Can one of 9 crystals of four elements reach a volume per atom of 13.30 Å³? A match within 0.30 Å³ counts. We test candidates one after another with rev-vdW-DF2, run in VASP.

The table below gives the mean atomic mass of each candidate, which is known in advance.

```
candidate,mean atomic mass (u)
Sc2BiSbTe6 (Pm),119
ZrWTe3Se (P3m1),123
AlPd3Pb2Cl2 (Imm2),104
ReWTe2S2 (Pmn2_1),115
Nb2W2Te5Se3 (P3m1),119
MgInH2N (P-6m2),31
Cr4Se3Cl4O (Pmm2),50
Mg2ZnGe3O6 (Pm),36
ZrMoTe2Se2 (Pm),100
```

For crystals of four elements, earlier results point one way. When the mean atomic mass is higher, the volume per atom is mostly larger too. That helps decide which candidate to try.

For Nb2W2Te5Se3, the first candidate, the volume per atom is 24.25 Å³. Too high. Mg2ZnGe3O6 has a lower mean atomic mass, namely 36 u, so it comes next. It gives 13.40 Å³. That matches the target of 13.30 Å³. The search ends here, after two runs.